# Search among crystals of two elements for a wanted maximum zone-centre phonon frequency without LO shift

Among 12 crystals of two elements, we looked for a crystal with a maximum zone-centre phonon frequency without LO shift of 150.74 cm⁻¹, within 30.00 cm⁻¹. Each candidate was calculated separately with MACE-MPA-0 in MACE.

The following table lists the mean atomic mass, already known for each candidate.

```
candidate    structure  mean atomic mass (u)
NbMo              Cmmm                  94.4
TiAg3         P6_3/mmc                  92.9
Hg3P2             Ia-3                 132.7
Si2C3              R3m                  18.4
IrRu            P4/mmm                 146.6
Na3Sb         P6_3/mmc                  47.7
MgSe       zinc blende                  51.6
Pt7Si4           P-6m2                 134.4
LiH           P6_3/mmc                   4.0
CuAu7            Fm-3m                 180.3
TaP          NiAs type                 106.0
FeW3             Fm-3m                 151.8
```

Earlier results for crystals of two elements showed that those with a higher mean atomic mass mostly had a lower maximum zone-centre phonon frequency without LO shift, and this guided the choice of candidates.

1. TaP was taken first, and its maximum zone-centre phonon frequency without LO shift came out at 377.53 cm⁻¹.
2. That was too high, so a crystal with a higher mean atomic mass came next: FeW3, whose mean atomic mass was 151.8 u. It gave 215.70 cm⁻¹.
3. Drawing a straight line through the last two results gave a mean atomic mass of about 170.2 u for the target. We chose CuAu7, whose mean atomic mass of 180.3 u was nearest among those left, and obtained 151.32 cm⁻¹.

With this result close enough to 150.74 cm⁻¹, the search among the crystals was complete.